**Determination of the biaxial strain in the (001) plane at which Fe2CoNi (Pmmm) attains a target in-plane stress**

For Fe2CoNi (Pmmm), the biaxial strain in the (001) plane giving an in-plane stress of 4.8 GPa, with a tolerance of 1.0 GPa, was searched for. The calculations were carried out at the LDA level using VASP. No runs can be carried out except at -2, -1, +1 and +2 %.

The first run, at -1 %, gave -5.7 GPa.

A value that is too low has been obtained up to this point. Since more stretching needs more tensile stress, the setting +2 % is selected next, and the result is 9.3 GPa.

A straight line through the last two runs reaches the target at about +1.1 %. The nearest available setting, +1 %, was used next and gave 5.2 GPa.

The target of 4.8 GPa is thus met within the tolerance, and the search is ended after three runs.